Target: a volume per atom of 12.857 Å³ ± 0.100 Å³ for Ge3C2 (Imm2). Setting varied: pressure. Method: GFN1-xTB, run in tblite. Runs are possible only at the following settings: 0, 4, 8 and 16 GPa.

Starting at 0 GPa, the result is 14.981 Å³.

The result so far is too high. As pressure lowers the volume per atom, the search moves to 8 GPa, which yields 13.572 Å³.

Since the last step fell short, the search goes on to 16 GPa, which gives 12.857 Å³.

This matches the target of 12.857 Å³ within the tolerance, so the search ends after three runs.